**Worked example: searching crystals of space group P6_3/mmc for a given density**

Suppose a density of 2.6 g/cm³ is required, within 0.3 g/cm³. Which of 11 crystals of space group P6_3/mmc provides it? We calculate candidates one at a time, using VASP with PBE.

The candidates, with their known mean atomic mass, are:

| candidate | mean atomic mass (u) |
|---|---|
| BeSe3 | 61.5 |
| TaSi | 104.5 |
| MgC | 18.2 |
| TlOs2 | 194.9 |
| Ga2Tl | 114.6 |
| PN | 22.5 |
| Al3C | 23.2 |
| SiF5 | 20.5 |
| Ce | 140.1 |
| Na2Os | 78.7 |
| Ga2SnO2 | 58.0 |

Earlier results for crystals of space group P6_3/mmc show that those with a higher mean atomic mass mostly have a higher density. This guides the choice of the next candidate.

1. A first calculation on PN returns 2.1 g/cm³.
2. As the value falls short of the target, the next candidate should have a higher mean atomic mass. This is Al3C, at 23.2 u, which gives 2.7 g/cm³.

Here we have found the crystal in question, and no further run is needed.